At what strain along [001] under uniaxial stress does the volume per atom of BaSrHfTiO6 (Pmmm) come to 13.48 Å³ within 0.01 Å³? I determined this with PBE calculations in VASP. The available runs cover -1.5, -0.75, 0, +0.75 and +1.5 % and nothing in between.

Starting at 0 %, I obtain 13.59 Å³.

With the value too high, I used what is known from physics: stretching a crystal usually gives it more volume. That pointed me to −1.5 %, and the run gave 13.48 Å³.

That is close enough, so no further runs were needed.